Here 13 crystals that contain zinc are searched for a band gap of 2.52 eV, within 0.20 eV. GLLB-SC runs in GPAW 26.7.0 take them one after another. Before these calculations, all structures had been relaxed with PBEsol. Each candidate comes with a known mean atomic mass, as follows:

```
candidate   structure  mean atomic mass (u)
MgZnHgTe3      C222_1                112.18
Ca2ZnN2        I4/mmm                 34.71
MgZn2O3          Immm                 33.84
ZnGa2S4           I-4                 47.58
ZnHgSeS          P3m1                 94.25
Li2ZnCdF6          R3                 30.57
ZnAl4SnO8        C2/m                 30.00
LiNbZnO4       P4_122                 32.75
ZnGa4CdO8       F-43m                 41.76
Mg3ZnSi4N8         P1                 22.67
Zn4TeSe3         P3m1                 78.25
ZnHgS2          P-4m2                 82.52
ZnCd3S4            Cm                 66.36
```

Among crystals that contain zinc, those with a higher mean atomic mass mostly have a smaller band gap, according to earlier results. The choice follows that. Starting with MgZn2O3 gives 3.48 eV. The last result is above the target, so the search moves to a higher mean atomic mass. ZnGa4CdO8, with 41.76 u, gives 3.96 eV. The result for ZnGa4CdO8 moved away from the target, against the rule of thumb. Mean atomic mass is not all that counts. To bring the value down, the next candidate has a higher mean atomic mass: ZnCd3S4 (66.36 u). It returns 2.61 eV. The search ends here, after three runs. This crystal is the one sought.